Using PBEsol in FLEUR, the maximum atomic spin moment of 12 films with (0001) faces is calculated one at a time until one comes to 0.7 μB, within 0.1 μB. The relaxation of the structures was done separately, with PBE, before these calculations.

For reference, these are the densities of states near the Fermi level of the candidates, known from earlier calculations:

| candidate | crystal structure | film | DOS within 0.2 eV of the Fermi level (states/eV per atom) |
|---|---|---|---|
| Al2Co3(0001) | – | 10 Å, Al at the surface | 0.9 |
| Co3Ir2(0001) | – | 10 Å, Ir at the surface | 1.1 |
| Co3Ir(0001) | P6_3/mmc | 8.2 Å | 1.4 |
| NiPtRh(0001) | – | 14 Å, Ni at the surface | 2.0 |
| Fe4Co(0001) | R-3m | 12.3 Å | 0.9 |
| Ni(0001) | hcp | 8.2 Å | 2.1 |
| FeCo2(0001) | P-3m1 | 18.5 Å | 1.2 |
| PdPtRh(0001) | – | 14 Å, Pt at the surface | 2.0 |
| Co5Ag2(0001) | – | 14 Å, Ag at the surface | 0.8 |
| FeCoPd(0001) | – | 12 Å, Pd at the surface | 0.8 |
| Co3Mo(0001) | P6_3/mmc | 8.2 Å | 1.2 |
| Co(0001) | hcp | 14.1 Å | 0.9 |

For films with (0001) faces, earlier results suggest that the density of states near the Fermi level and the maximum atomic spin moment mostly move in opposite directions: a higher density of states near the Fermi level tends to mean a smaller maximum atomic spin moment. I chose the candidates with this in mind.

First came FeCoPd(0001). Its maximum atomic spin moment came out at 2.7 μB. That is too high, so the next candidate has a higher density of states near the Fermi level: NiPtRh(0001), with 2.0 states/eV per atom. It gave 0.9 μB. The linear estimate from the last two results is a density of states near the Fermi level of about 2.1 states/eV per atom. The remaining candidate nearest to that is Ni(0001), at 2.1 states/eV per atom, and it gave 0.7 μB. Since that is close enough to 0.7 μB, this crystal is the one the search was meant to find, and the search ends after three runs.